Selecting from point defects in crystals that contain selenium by their change in volume per atom

We look for a change in volume per atom of 4.4 %, to within 0.3 %, among 15 point defects in crystals that contain selenium, calculating the candidates one by one with PBE+D3(BJ) in GPAW 26.7.0.

Before starting, we gather the distances to the site's neighbours of the candidates from earlier calculations, as shown in the table below.

```
candidate    crystal structure                                                             defect  mean distance to neighbours (Å)
Nb2Mo2Se3S5               P3m1                                                           16.7% Sb                           2.9952
Sn3Se4S2                    Cm                                          I-doped, cell of 27 atoms                           3.0537
NbWSe2S2                  P3m1                                         Cr-doped, cell of 24 atoms                           2.4184
NbVSe4                   P-6m2                                         Mo-doped, cell of 24 atoms                           2.5404
Sn2SeS3                   P3m1                   16.7% Br, −1% biaxial strain in the (0001) plane                           2.9289
Pt4Te4Se3S                P3m1                                                             25% As                           2.5410
GaSe                    P6_3mc                                                           4.17% Fe                           2.4052
Ga2In2SeS3                P3m1                                         Br-doped, cell of 32 atoms                           2.7839
Hf4Te5Se3                 P3m1                                          I-doped, cell of 36 atoms                           2.9691
Al2SeS                   P-6m2                                                            12.5% P                           2.2981
WMoSe3S                   P3m1  P-doped, −2% biaxial strain in the (0001) plane, cell of 24 atoms                           2.4187
NbMoTe2Se2               P-6m2                                         Bi-doped, cell of 24 atoms                           3.0122
ZrSnSe2S2                 P2/m                                                              25% P                           2.6060
TiSe2                CdI2 type                                         Bi-doped, cell of 27 atoms                           2.7937
Pt2TeSeS2                   Pm                                         Br-doped, cell of 24 atoms                           2.6144
```

Previous results for point defects in crystals that contain selenium point to a simple trend, in which those with a larger distance to the site's neighbours mostly also have a larger change in volume per atom. The choice of candidates follows this trend.

Starting with Al2SeS with 12.5% P, we get -0.9 %.

The result is below the target, so we pick a crystal with a larger distance to the site's neighbours. Br-doped Ga2In2SeS3, at 2.7839 Å, gives 1.0 %.

Too low, so we move to a larger distance to the site's neighbours and try I-doped Sn3Se4S2 (3.0537 Å). Its result is 4.5 %.

This crystal meets the target of 4.4 % within the tolerance, which ends the search after three runs.